At which pressure does the minimum direct gap of Se2C (Pa-3) reach 3.11 eV, within 0.02 eV? We answer this with a series of HSEsol calculations in the unnamed code. Before these calculations, the structures had been relaxed with r2SCAN+rVV10. Only the settings 0, 0.5, 1, 1.5 and 2 GPa were available for the calculations, and any answer must be drawn from them.

At 1 GPa, the initial run gives 3.02 eV. That value falls short of the target, but one run alone does not tell which way to move, so we add a run at 2 GPa, which gives 2.87 eV. A linear estimate from the last two runs points to about 0.40 GPa, so we run at 0.5 GPa, the closest available setting, and obtain 3.12 eV. This lies within the tolerance, so the search ends here.